**Determination of the biaxial strain in the (0001) plane required for a target volume per atom in Hg2SeS (P3m1)**

For Hg2SeS (P3m1), the biaxial strain in the (0001) plane required to bring the volume per atom to 27.98 Å³, within 0.06 Å³, was established by a series of PBEsol calculations with VASP 6.6.1. The available settings are restricted to 0, +1, +2 and +3 %.

The first calculation, performed at +2 %, yielded 27.86 Å³.

The value obtained so far was too low. Since stretching a crystal usually gives it more volume, the search moved to +3 %, which gave 28.16 Å³. No setting was found that meets the tolerance. The results for +2 % and +3 %, two neighbouring settings, lie on either side of 27.98 Å³. With 27.86 Å³, +2 % comes closest. Interpolating linearly between the two results gives an estimate of about +2.4 %.